The task is to find, among 9 crystals of three elements, a crystal whose Young's modulus is 69.3 GPa, within 7.0 GPa. Each candidate is calculated in turn with PBEsol as implemented in VASP.

Earlier calculations provide the volume per atom for every candidate. These values are collected below.

```
candidate  structure  volume per atom (Å³)
Si3SnC2         P321                  14.5
Zr2AlRu3       P-3m1                  15.7
MgInAg2      Heusler                  18.3
LiAl2Pt      Heusler                  13.8
Al6AsP5         P3m1                  20.9
LuTeF           R-3m                  22.6
Hf2CN4         P-3m1                  12.1
Si3GeO8         P2/m                   8.2
Mg3PbS4        Pm-3m                  20.0
```

Earlier results for crystals of three elements show a tendency for the Young's modulus to be lower when the volume per atom is larger. This is used to guide the selection. The first candidate is Zr2AlRu3, with a Young's modulus of 243.3 GPa. Because this is too high, the search moves to LuTeF, a crystal with a larger volume per atom of 22.6 Å³. Its result is 72.4 GPa. This value agrees with the target of 69.3 GPa within the tolerance, so this crystal is the one looked for.